The target is a minimum direct gap of 1.47 eV for Sb2CO5 (Imm2), within 0.01 eV, and the setting to find is the pressure. The runs used PBE+D3(BJ) in VASP. Runs are possible only at 0, 1.5, 3 and 4.5 GPa.

At 1.5 GPa, the first run gives 1.33 eV. That is too low, and one run does not show which way to go, so the second run is at 0 GPa. It gives 1.26 eV. From a straight line through the last two points, the target falls at about 4.5 GPa. At 4.5 GPa, the nearest setting, the result is 1.47 eV. The result is within the tolerance. The search is finished after three runs.